Crystals that contain aluminium selected by their formation energy

Using PBE in Quantum ESPRESSO, we calculate the formation energy of 8 crystals that contain aluminium one at a time until one reaches -0.3251 eV/atom, within 0.0200 eV/atom.

The table below lists the mean atomic mass of each candidate, which is already known.

\begin{tabular}{lrr}
\hline
candidate & structure & mean atomic mass (u) \\
\hline
Al3Ga3PN5 & P3m1 & 33 \\
AlInSbP & Pmm2 & 74 \\
AlGa2N3 & Cmc2\_1 & 35 \\
Al2In3As4P & R3m & 73 \\
Nb3AlCN3 & Pmm2 & 45 \\
Nb3Al & Pm-3n & 76 \\
TiAlP2 & P-4m2 & 34 \\
NbAl2Ni & I-4m2 & 51 \\
\hline
\end{tabular}

For crystals that contain aluminium, earlier results indicate that the formation energy is mostly higher where the mean atomic mass is higher. This relation helps in choosing which candidate to try.

Starting with AlInSbP, we obtain a formation energy of -0.2140 eV/atom.

Since the value is too high, we move to a crystal with a lower mean atomic mass, namely Al2In3As4P at 73 u. Its result is -0.3272 eV/atom.

Since this result falls within the tolerance, this is the crystal that was sought, found after two runs.